We have 13 crystals that contain germanium and want one with a maximum zone-centre phonon frequency without LO shift of 842.0 cm⁻¹, allowing 20.0 cm⁻¹. Calculations with PET-OMat-S in UPET are made for one candidate at a time.

Below is the mean nearest-neighbour distance of each candidate, taken from earlier calculations.

```
candidate,structure,mean nearest-neighbour distance (Å)
InGeSbS4,I-4m2,2.6669
TaNb2Ge6,C222,2.6826
ZrCoGe2,Pmc2_1,2.4976
Ti3MoSi3Ge,Pm,2.4995
ZrGeH3,Cmcm,1.9108
GeSn3C2,Pm,2.2835
ZrTiGe,P4/nmm,2.6492
W4Si7Ge,Pm,2.6095
Mn6GeSnC2,P4/mmm,2.0782
MnCoRhGe,F-43m,2.5673
Si14GeSn,P-42m,2.3904
CoPdGe2,Pmn2_1,2.4176
Hf3Ge3N8,Pm,1.9164
```

Earlier results for crystals that contain germanium show that those with a larger mean nearest-neighbour distance mostly have a lower maximum zone-centre phonon frequency without LO shift. We use this to guide the choice. Our first candidate, CoPdGe2, has a maximum zone-centre phonon frequency without LO shift of 269.7 cm⁻¹. Too low, then, and so the next candidate should have a smaller mean nearest-neighbour distance. We take ZrGeH3 (1.9108 Å) and find 1388.1 cm⁻¹. A linear estimate from the last two results points to a mean nearest-neighbour distance of about 2.1583 Å. Of those left, Mn6GeSnC2 is nearest at 2.0782 Å. It gives 663.7 cm⁻¹. We fall short of the target, so the next candidate is Hf3Ge3N8, with a smaller mean nearest-neighbour distance of 1.9164 Å. Its result is 850.1 cm⁻¹. This is the crystal we were looking for, and the search ends here after four runs.